Target: a volume per atom of 25.53 Å³ for Hf3Te2 (I4/mmm), within 0.01 Å³. Setting varied: strain along [100] under uniaxial stress. Method: rVV10 in Quantum ESPRESSO. Keep in mind that the calculations are available at 0, +0.75, +1.5 and +2.25 % and at no other settings.

The first run, at 0 %, gives 25.46 Å³. The current value is too low, and stretching a crystal usually gives it more volume. This points to +1.5 % as the next setting. The run gives 25.55 Å³. Between 0 % and +1.5 % the value crosses the target, so we run at +0.75 % and get 25.50 Å³. No setting meets the tolerance. The target of 25.53 Å³ lies between the results for +0.75 % and +1.5 %, which are neighbours among the available settings, but neither is close enough. The closest is +1.5 %, at 25.55 Å³. A straight line between the two results reaches the target at about +1.20 %.